At what pressure does the mean nearest-neighbour distance of SiSn (I-4m2) come to 2.70 Å, to within 0.01 Å? I looked for it with PBEsol, run in GPAW. Any run would have to use one of 0, 1.5, 3 and 6 GPa.

Starting at 0 GPa, I got 2.75 Å. Right now the value is too high. Since pressure usually brings the atoms closer together, I moved to 1.5 GPa. The value there is 2.74 Å. From the last two runs, a linear estimate gives about 7.5 GPa. The closest available choice is 6 GPa. The result there is 2.70 Å. That result meets the target within the tolerance. No further runs are needed.